Si7Ge8Sn (Cm): setting the density by varying the biaxial strain in the (100) plane

At which biaxial strain in the (100) plane does the density of Si7Ge8Sn (Cm) come to 4.28 g/cm³, within 0.01 g/cm³? This was determined from MACE-MPA-0 calculations in MACE 0.3.16. Apart from -2.4, -1.2, 0, +1.2 and +2.4 %, no settings are accessible to the runs.

At 0 %, a value of 4.14 g/cm³ is obtained.

The value so far is too low. Since stretching a crystal usually lowers its density, the next run uses -2.4 %, which gives 4.28 g/cm³. This falls within the tolerance, so the search is complete after two runs.